## Which of the sheets that contain bismuth has the wanted ionisation energy

Which of 8 sheets that contain bismuth has an ionisation energy of 5.607 eV, within 0.050 eV? The ionisation energy is calculated for one candidate at a time with PBEsol in SIESTA.

The candidates and their band gaps from earlier calculations are listed in the table.

```
candidate,band gap (eV)
BiSb3Se2S4,0.751
BiIO,1.453
Bi2Se3,0.914
BiSb3Te2Se2S2,0.668
Bi4TeS5,0.989
BiClO,2.575
BiSb3S6,0.693
BiSb3Te6,0.791
```

Earlier results on sheets that contain bismuth give a trend. Where the band gap is larger, the ionisation energy is mostly higher. The choice of candidate follows it.

First comes BiSb3Se2S4, with an ionisation energy of 5.925 eV. The value is too high. So the next pick is BiSb3Te2Se2S2, whose band gap is smaller, at 0.668 eV. It gives 5.227 eV. The value is too low. So the next pick is BiSb3S6, whose band gap is larger, at 0.693 eV. It gives 5.902 eV. The expected range for the band gap is 0.668 eV to 0.693 eV. It follows from the results so far and the rule that guided the search. No untried candidate lies inside it. The closest result was BiSb3S6's, at 5.902 eV. The search ends here.